Question: at what biaxial strain in the (0001) plane does the in-plane stress of CuSn (NiAs type) reach 2.25 GPa, within 0.40 GPa? I answered this with PBEsol calculations in VASP. There are no runs outside -2.4, -1.2, +1.2 and +2.4 %, so intermediate settings cannot be checked.

First run, at -1.2 %: -2.36 GPa. The value so far is too low. Since more stretching needs more tensile stress, the next setting to try is +1.2 %, which gives 2.26 GPa. That is close enough to 2.25 GPa to be within the tolerance, so no further runs are needed. If exactly 2.25 GPa is wanted, interpolating the runs gives roughly +1.19 %.